Target: an electron affinity of 4.65 eV for InS (single layer), within 0.01 eV. Setting varied: strain along the line at right angles to a shortest lattice vector under uniaxial stress. Each run is calculated with PBE in GPAW. The workflow accepts -1.6, -0.8, 0, +0.8 and +1.6 % as settings and no others.

At −1.6 %, the first run yields 4.60 eV. Only settings on one side of the first run remain, since that run sat at the end of the range and fell below the target. Running −0.8 % gives 4.62 eV. Not far enough yet, so the search continues in the same direction to 0 %, which gives 4.65 eV. At 0 % the value is 4.65 eV, which meets the target. The search ends after three runs.

The following table records every run in the sequence in which it was carried out.

| strain (%) | electron affinity (eV) |
|---|---|
| −1.6 | 4.60 |
| −0.8 | 4.62 |
| 0 | 4.65 |